This entry documents a search for the share of In replaced by Al at which In2O3 (Pbcn) attains a lattice parameter a of 7.924 Å (tolerance 0.030 Å), using MACE-MPA-0+D3(BJ) in MACE. Results exist for the settings 0, 12.5, 62.5, 75 and 100 % only. Intermediate settings were not computed.

The search begins at 75 %, where the result is 7.289 Å.

The value is too low, and a single point does not indicate the direction of change. A second run at 12.5 % gives 7.937 Å.

The result is close enough to 7.924 Å, so no further runs are needed. The search took two runs.